# Choosing the strain along [1-100] under uniaxial stress for CuCl (wurtzite) to reach a set transverse strain

The target is a transverse strain of −0.57 % for CuCl (wurtzite), to within 0.06 %. Runs with PBE in the unnamed plane-wave code at different values of the strain along [1-100] under uniaxial stress are used to locate it. We were able to run the calculations at -1.6, -0.8, +0.8 and +1.6 %, and at no other settings.

We begin at −0.8 %, which yields 0.30 %. With the value too high, the choice of the next setting follows from the fact that a crystal that is stretched in one direction usually shrinks across it. Accordingly, +1.6 % is tried next, and it yields −0.61 %.

Since this matches the target of −0.57 % within the tolerance, no further runs are needed. If the runs are interpolated, −0.57 % itself corresponds to roughly +1.495 %.